**Adjusting the biaxial strain in the (0001) plane to set the volume per atom of Mo2TeSe3 (P3m1)**

For Mo2TeSe3 (P3m1), the aim was to find the biaxial strain in the (0001) plane at which the volume per atom came to 20.763 Å³, to within 0.030 Å³. This was done by calculations with PBE+D3(BJ), using VASP. Calculations could be performed at -1, -0.5, 0, +0.5 and +1 %, and at these settings alone.

The value obtained in the first run, at +0.5 %, was 20.930 Å³.

The value obtained so far was too high. Since stretching a crystal usually gives it more volume, the next run used 0 %, which gave 20.763 Å³.

Since the value was within the tolerance, the search concluded, having required two runs in all.